The mean nearest-neighbour distance of SiGe3 (P2_1/m) is to reach 2.4374 Å within 0.0008 Å. The biaxial strain in the (001) plane needed is found by calculations with CHGNet 0.3.0 in the chgnet package. The available settings are limited to -2, -1, 0, +1 and +2 %.

Starting at 0 %, the result is 2.4358 Å. Current value: too low. Because stretching a crystal usually moves its atoms apart, the search moves to +2 % and obtains 2.4423 Å. The target lies between the results at 0 % and +2 %, so next +1 %: 2.4396 Å. The available settings cannot reach 2.4374 Å within tolerance. It falls between the results for the neighbours 0 % and +1 %, of which 0 % is nearer at 2.4358 Å. Linear interpolation suggests a setting of about +0.4 %.